## Tuning the minimum direct gap of BP (wurtzite) through the biaxial strain in the (11-20) plane

The aim of this part of the work was to locate the biaxial strain in the (11-20) plane for which the minimum direct gap of BP (wurtzite) equals 2.479 eV within a tolerance of 0.020 eV. The calculations were carried out with WC in SIESTA. Since runs are possible only at 0, +0.75, +1.5 and +2.25 %, the answer is restricted to these values.

An initial calculation at 0 % yields 2.732 eV. With the first run at the edge of the range giving too high a value, the search could continue in one direction only, and the run at +0.75 % then gave 2.653 eV. Drawing a straight line through the last two points suggests that the target is reached at roughly +2.40 %. At the nearest available setting, +2.25 %, the calculation yields 2.437 eV. As the target is bracketed by +0.75 % and +2.25 %, we next calculated at +1.5 %, which lies between them, and found 2.551 eV. The search ended without a suitable setting. The results for the neighbouring settings +1.5 % and +2.25 % bracket the target of 2.479 eV, but neither lies within the tolerance. The closer of the two is +2.25 %, at 2.437 eV, and linear interpolation between them places the target at about +1.97 %.